For GeBi4Te7 (P-3m1), the pressure was sought at which the band gap equals 0.308 eV to within 0.004 eV, using PySCF with LDA. The geometries were taken from an earlier relaxation with rVV10. Calculations are available only at 0, 2, 4 and 6 GPa.

An initial calculation at 2 GPa resulted in 0.323 eV. Being above the target, this value calls for a second run to show which way to go. At 6 GPa, 0.282 eV was obtained.

A straight line through the last two runs reaches the target at about 3.5 GPa. The nearest available setting, 4 GPa, gave 0.306 eV. The target of 0.308 eV is thereby met within the tolerance, and the search was stopped.